Search for a target Grüneisen parameter among crystals with the fcc structure

The search covers 10 crystals with the fcc structure, with the goal of a Grüneisen parameter of 2.708 to within 0.070. Candidates are calculated one by one with PET-OMAD-S as implemented in UPET 0.3.1. The following table summarizes the bulk modulus of the candidates, as obtained in earlier calculations.

\begin{tabular}{lr}
\hline
candidate & bulk modulus (GPa) \\
\hline
Ru & 326.87 \\
Fe & 300.32 \\
Ca & 17.70 \\
Sr & 11.64 \\
Rh & 274.90 \\
Tc & 266.33 \\
Ba & 6.69 \\
Re & 367.62 \\
Pt & 263.56 \\
Ag & 112.62 \\
\hline
\end{tabular}

For crystals with the fcc structure, earlier results show a general trend: where the bulk modulus is higher, the Grüneisen parameter is mostly larger. This trend guides the choice.

The search begins with Rh, and the calculation gives 2.365. This is too low, so the next candidate should have a higher bulk modulus: Ru, with 326.87 GPa. It gives 2.472. Since the result is below the target, a crystal with a higher bulk modulus is chosen next. This is Re, whose bulk modulus is 367.62 GPa, and its result is 3.270. The interval from 326.87 GPa to 367.62 GPa is where, according to the results and the guiding rule, the bulk modulus of the wanted crystal should lie. None of the candidates not yet computed falls inside it, and the search therefore ended without a result. Its closest approach was Ru, at 2.472.